Among 15 crystals that contain germanium, I looked for one with a bulk modulus of 169.2 GPa to within 6.0 GPa, running PET-OMat-S in UPET 0.3.1 on one candidate after the other. Here is the volume per atom of each candidate, taken from earlier calculations:

```
candidate            volume per atom (Å³)
Ge3As4 (P-43m)                     24.174
YMgGe (P6_3/mmc)                   21.819
PdWGe2 (P2_1)                      15.820
Si5Ge6Sn (Pmm2)                    23.075
Ni3RuSi2Ge2 (Pm)                   13.312
ZnGeN2 (R3m)                       11.949
NiMoGe4 (R-3m)                     16.794
La2NiGeO6 (P4/mmm)                 11.877
Si4Ge6SnPb (C2)                    24.915
Nb4Co4SiGe3 (P-43m)                15.438
Mn2AlCo4Ge (P4/nmm)                11.648
Sr4Ca4GeSn3 (Pm)                   34.265
Pt3IrSi2Ge2 (Pm)                   15.801
Ge2SnTe2Se (Cm)                    28.469
NbGe2B (P3m1)                      17.449
```

Earlier results for crystals that contain germanium show that those with a larger volume per atom mostly have a lower bulk modulus. That guides the choice of the next candidate.

The search begins with Si4Ge6SnPb, which gives 57.0 GPa. That is too low, so the next pick has a smaller volume per atom: ZnGeN2, with 11.949 Å³. It gives 141.9 GPa. Too low. The next candidate is Mn2AlCo4Ge, whose volume per atom is smaller at 11.648 Å³, and it gives 212.3 GPa. To bring the value down, the next candidate has a larger volume per atom: La2NiGeO6 (11.877 Å³). The result is 166.8 GPa. The value is acceptably close to 169.2 GPa, which makes this crystal the answer.